Using GPAW at the HSE06@PBE level, we search for the biaxial strain in the (001) plane at which GeO2 (rutile) attains a band gap of 2.966 eV, to within 0.020 eV. The crystal structures had previously been relaxed with PBE. The settings considered here are limited to -2, -1, 0, +1 and +2 %.

A first run is performed at +1 % and gives 2.881 eV. With the result too low and only one point available, the trend cannot be inferred, so we also calculate at -1 %, obtaining 3.057 eV.

From a linear estimate through the last two points, the target should lie at roughly 0.0 %. At 0 %, the closest available setting, we obtain 2.962 eV. Agreement with 2.966 eV is thus achieved within the tolerance, concluding the search after three runs.